For Ti2TaSnSe8 (P2/m), I searched for the pressure that gives a lattice parameter c of 11.32 Å within 0.03 Å, using calculations with PBE+D3(BJ) in VASP 6.6.1. I could only run the calculations at 0, 1, 2 and 4 GPa.

At 0 GPa, where I began, the value came out as 11.81 Å.
Because pressure usually shortens the lattice parameters, and my value was too high, I tried 2 GPa next and obtained 11.49 Å.
I drew a straight line through my last two results, which crosses the target near 3.1 GPa. The nearest setting available was 4 GPa, giving 11.30 Å.
That is close enough to the target of 11.32 Å, and the search ended after three runs.

Here are all the runs described above, in the order in which I carried them out.

| pressure (GPa) | c (Å) |
|---|---|
| 0 | 11.81 |
| 2 | 11.49 |
| 4 | 11.30 |